In this exercise, the share of Al replaced by Ga is varied until the formation energy of BaAl2O4 (P6_322) equals −2.4957 eV/atom within 0.0400 eV/atom. The values are calculated with HSE06 using the unnamed plane-wave code. Calculations are available only at the following settings: 0, 25, 50, 75 and 100 %.

A first calculation at 100 % gives a value of −2.2929 eV/atom. The first run was made at the extreme setting, and the value obtained is too high. Only settings on one side remain, so 75 % is taken next. It gives −2.5099 eV/atom. The result therefore meets the target within the tolerance. In total, two runs were needed. By interpolation between the runs, a value of precisely −2.4957 eV/atom would be expected at about 76.6 %.